Which of 9 crystals that contain silicon has a formation energy of -0.46 eV/atom, within 0.10 eV/atom? We calculated the formation energy with PBE+U in VASP, one candidate at a time. We list below the volume per atom of each candidate. The values come from earlier calculations.

```
candidate              volume per atom (Å³)
Li8Nd5Eu2Si10 (Cmmm)                   20.3
CaFe2Si2O8 (P-3c1)                     14.1
NaCrSiO4 (P2_13)                       15.6
Eu2Ga10AgSi2 (P4/nbm)                  20.5
Gd2TlSi3 (Fddd)                        22.3
EuRh6Si3Ge (P-6m2)                     15.2
SrMn2Si2O7 (Cmcm)                      14.7
KMnSi2O6 (C2/c)                        12.0
TiCo4SiO8 (P1)                         10.4
```

For crystals that contain silicon, earlier results show that the formation energy is mostly higher where the volume per atom is larger. The search made use of this.

The first calculation, for KMnSi2O6, gives -2.75 eV/atom.

The value is too low. The next candidate, Li8Nd5Eu2Si10, has a larger volume per atom of 20.3 Å³ and gives -0.52 eV/atom.

The result lies within the tolerance. This crystal is the one sought for a target of -0.46 eV/atom, found after two runs.